**Si3GeO8 (P2/m): finding the right share of Si replaced by Sn for a target lattice parameter c**

Here's the question. At what share of Si replaced by Sn does the lattice parameter c of Si3GeO8 (P2/m) reach 9.46 Å, within 0.05 Å? We answer it with SevenNet-l3i5+D3(BJ) calculations in SevenNet. We can't pick any setting we like. We can run at 0, 33.3, 66.7 and 100 %, and only there.

We start at 66.7 %. That gives 9.14 Å.

That's too low. One run doesn't tell us which way to go. So we try 100 % next. It gives 9.45 Å.

That is close enough to 9.46 Å. The search is done after two runs.